Here is the question. At which share of O replaced by S does the mean nearest-neighbour distance of Ba2ZrHfO6 (P4/mmm) reach 2.28 Å, within 0.01 Å? We answer it with PBE calculations in GPAW. Nothing between the listed points is computed. The available settings are 0, 16.7, 50, 91.7 and 100 %.

At 91.7 %, the first run gives 2.59 Å. That is too high. One run does not tell us which way to go, so we try 16.7 %. It gives 2.30 Å. We moved toward the target but stopped short. The next run is at 0 %, further on. That gives 2.28 Å. This meets the target 2.28 Å within the tolerance. No more runs are needed.